It was to be determined at which strain along [0001] under uniaxial stress the mean nearest-neighbour distance of In2SbP (P3m1) comes to 2.665 Å within 0.001 Å. Calculations were performed with GPAW 26.7.0 at the PBE level. No runs can be carried out except at 0, +0.5, +1 and +1.5 %.

Initially, 0 % was used, and 2.654 Å was obtained.

A value that is too low has been obtained up to this point. Since stretching a crystal usually moves its atoms apart, the setting +1 % is selected next, and the result is 2.661 Å.

The last two results, joined by a straight line, place the target at about +1.57 %. At +1.5 %, the nearest setting available, 2.665 Å was obtained.

The target of 2.665 Å is thus met within the tolerance, and the search is ended after three runs.

In the table below, each run described above is given in the order of execution.

| strain (%) | mean nearest-neighbour distance (Å) |
|---|---|
| 0 | 2.654 |
| 1 | 2.661 |
| 1.5 | 2.665 |